For AlSb (zinc blende), the strain along [110] under uniaxial stress is sought at which the transverse strain comes to 0.181 % (within 0.040 %). The runs use PBE in CP2K. Runs are possible only at the following settings: -1.6, -0.8, +0.8 and +1.6 %.

A first run at −1.6 % yields 0.378 %. The result so far is too high. As a crystal that is stretched in one direction usually shrinks across it, the search moves to +0.8 %, which yields −0.191 %. By a straight line through the last two points, the target lies at about −0.77 %. −0.8 % is nearest and gives 0.190 %. That is within the tolerance. The search stops here, after three runs.